# Finding the pressure that gives Cd4Te2SeS (Pm) a chosen volume per atom

At which pressure does the volume per atom of Cd4Te2SeS (Pm) reach 30.649 Å³, within 0.100 Å³? Calculations with PBE in GPAW 26.7.0 answer this. The possible settings are 0, 0.5, 1 and 2 GPa. Values between them were not calculated.

A first calculation at 0 GPa yields 31.653 Å³. So far the value was too high. The search moved to 1 GPa because pressure lowers the volume per atom. This run gave 30.928 Å³. The value moved toward the target but did not reach it. So 2 GPa is tried next. It gives 30.287 Å³. Between the neighbouring settings 1 GPa and 2 GPa, the result crosses the target of 30.649 Å³. Both results remain outside the tolerance. Of the two, 1 GPa comes closest, with 30.928 Å³. By a straight line, the target would be reached at about 1.44 GPa.